# Crystals of space group C2/m that contain nickel: selection by density of states near the Fermi level

This section searches 10 crystals of space group C2/m that contain nickel for a crystal with a density of states near the Fermi level of 0.460 states/eV per atom, allowing a deviation of 0.030 states/eV per atom. Calculations with PBE in Quantum ESPRESSO are carried out for one candidate after another. Structural relaxation was done separately, with PBEsol, before the properties were calculated. The mean atomic mass of each candidate is already known and is listed in the table below.

```
candidate	mean atomic mass (u)
NiCu7	62.94
NiPtRu2	113.98
BaNi2As2	80.91
Al5NiCu2Rh2	52.65
AlCo2Ni	50.89
Al4Ni3	40.57
Ni3Se4	70.28
NiCu2Pt	95.22
Al3Ni	34.91
SrCaNi4As4	66.22
```

Earlier results for crystals of space group C2/m that contain nickel show that those with a higher mean atomic mass mostly have a higher density of states near the Fermi level. This guides the choice of candidates.

The search begins with AlCo2Ni, and the calculation gives 1.239 states/eV per atom.

The value exceeds the target. The next choice is Al3Ni, which has a lower mean atomic mass of 34.91 u, and the calculation gives 0.463 states/eV per atom.

This crystal meets the target of 0.460 states/eV per atom within the tolerance, and the search ends after two runs.